This brief searches 12 crystals of space group Cmcm for one whose band gap is 4.0 eV, to within 0.2 eV. Each candidate is calculated in turn with HSE06@PBE, using GPAW 26.7.0. Structural relaxation was done beforehand, with r2SCAN.

The candidates and their known values of the mean atomic mass are given below.

<table>
<tr><th>candidate</th><th>mean atomic mass (u)</th></tr>
<tr><td>CaSeO4</td><td>30.5</td></tr>
<tr><td>Y2HfO5</td><td>54.5</td></tr>
<tr><td>C</td><td>12.0</td></tr>
<tr><td>BaMgSO</td><td>52.4</td></tr>
<tr><td>BiPO4</td><td>50.7</td></tr>
<tr><td>NaGaF4</td><td>28.1</td></tr>
<tr><td>AgCl</td><td>71.7</td></tr>
<tr><td>SrTlI3</td><td>134.5</td></tr>
<tr><td>TlPbI3</td><td>158.5</td></tr>
<tr><td>CsAuSe</td><td>136.3</td></tr>
<tr><td>CsYHgSe3</td><td>109.9</td></tr>
<tr><td>ZrAl2O5</td><td>28.1</td></tr>
</table>

Among crystals of space group Cmcm, a higher mean atomic mass mostly goes with a smaller band gap, according to earlier results. The search uses this to choose the next candidate. Calculating CsYHgSe3 first gives a band gap of 2.3 eV. Too low. A lower mean atomic mass should help, so AgCl (71.7 u) comes next and yields 1.8 eV. The result for AgCl moved away from the target, against the rule of thumb, so the mean atomic mass does not account for everything. The search goes on. Since the value is too low, we turn to C, with a lower mean atomic mass of 12.0 u. The result is 4.0 eV. That matches the target of 4.0 eV, so this is the crystal that was sought.